Out of 16 crystals that contain silicon, the goal is one with a minimum direct gap of 1.79 eV, within 0.20 eV. Candidates are calculated one after another with r2SCAN in the unnamed code.

From earlier calculations we already know the mean nearest-neighbour distance of each candidate:

| candidate | structure | mean nearest-neighbour distance (Å) |
|---|---|---|
| SiGeO4 | C222_1 | 1.640 |
| SiC | wurtzite | 1.883 |
| MgTa2SiO8 | P2 | 1.857 |
| KAgSiO3 | C2/c | 1.891 |
| GaAgSiSe4 | I-4 | 2.360 |
| Si7Ge | Pm | 2.357 |
| Zn4SiGe3N8 | P1 | 1.853 |
| SnSiO4 | P-6m2 | 1.681 |
| Si5Ge6Pb | C2 | 2.420 |
| Si3CO8 | C2 | 1.516 |
| Sc2Si2O7 | P2_1/m | 1.691 |
| SiO2 | rutile | 1.760 |
| TiSi5C6 | P3m1 | 1.899 |
| MgSiO3 | P2_1/c | 1.692 |
| HfSi2Ge3N8 | Pm | 1.789 |
| Ca3SiO | Imma | 2.505 |

A rule of thumb from earlier work on crystals that contain silicon: where the mean nearest-neighbour distance is larger, the minimum direct gap is mostly smaller. This guides the choice here. I started with SiC, which gives 4.48 eV. Too high. A larger mean nearest-neighbour distance should help, so Si7Ge is next, with a mean nearest-neighbour distance of 2.357 Å, and it gives 0.60 eV. The result is below the target, so I moved to a crystal with a smaller mean nearest-neighbour distance, namely TiSi5C6 (1.899 Å). That gives 1.73 eV. So this crystal is the one, found after three runs.